### ZnSe (P6_222): the share of Zn replaced by Cd for a given lattice parameter a

The task is to find the share of Zn replaced by Cd at which ZnSe (P6_222) has a lattice parameter a of 4.104 Å, within 0.010 Å. The calculations use PBEsol in the unnamed plane-wave code. Runs are possible only at 0, 33.3, 66.7, 83.3 and 100 %.

The search starts at 83.3 %. The result is 4.168 Å. The value is above the target. With one point the direction is unknown. A second run at 66.7 % gives 4.100 Å. This matches the target of 4.104 Å within the tolerance. The search stops here. Interpolated between the runs, the setting for exactly 4.104 Å is about 67.7 %.